## Mean nearest-neighbour distance among crystals of space group Pnma

To find which of 11 crystals of space group Pnma came to a mean nearest-neighbour distance of 2.58 Å, within 0.04 Å, candidates were calculated singly in UPET with PET-OMAD-S.

The mean atomic mass was already known for each candidate and is listed below.

| candidate | mean atomic mass (u) |
|---|---|
| Pd3P | 88 |
| Sc2PbSe4 | 88 |
| Rh2Sn | 108 |
| Sr2Sn | 98 |
| CsCSN | 48 |
| ZrTe | 109 |
| GeS | 52 |
| NiSi | 43 |
| WPO5 | 42 |
| GeSe | 76 |
| HfSi | 103 |

The choice of candidates followed earlier results for crystals of space group Pnma, in which a higher mean atomic mass mostly came with a larger mean nearest-neighbour distance.

WPO5 was calculated first. Its mean nearest-neighbour distance was 1.63 Å. Since the value fell short of the target, the next candidate was Sr2Sn, with a higher mean atomic mass of 98 u. Its result was 3.34 Å. From the last two results, a straight line gave a mean atomic mass of about 73 u for the target. GeSe, at 76 u, was the nearest remaining crystal and gave 2.58 Å. As this crystal met the target of 2.58 Å, it was taken as the result of the search.